Which of the crystals that contain hafnium has the Young's modulus we want

Out of 13 crystals that contain hafnium, we look for one with a Young's modulus of 118 GPa, within 10 GPa, and compute the Young's modulus one candidate at a time with PET-OMat-S in UPET.

Earlier calculations already give the formation energy of each candidate, so we list them here.

| candidate | formation energy (eV/atom) |
|---|---|
| Hf3VCo4 (Im-3m) | -0.27 |
| HfVGa4 (Pmmm) | -0.13 |
| HfPdTe4 (P-3m1) | -0.55 |
| Zr3Hf5S4 (Cm) | -1.05 |
| HfWB (P3m1) | -0.25 |
| HfNb5C5 (Cm) | -0.67 |
| HfNbW2Si4 (Pmm2) | -0.21 |
| HfVN2 (P-3m1) | -1.15 |
| HfMoN2 (P-6) | -1.05 |
| HfTi2N (Cmmm) | -1.03 |
| Hf2W3N5 (P-6m2) | -0.73 |
| HfAlB4 (Pmmm) | -0.45 |
| Ba2Mg3Hf2Co2 (P2/m) | 0.14 |

Among crystals that contain hafnium, a higher formation energy mostly goes with a lower Young's modulus, judging by earlier results. That guides our choice here.

The first candidate is Hf3VCo4, which gives 162 GPa.

Too high. We move to a higher formation energy and take HfVGa4, whose formation energy is -0.13 eV/atom. It gives 122 GPa.

Here we find it: this is the crystal we are after.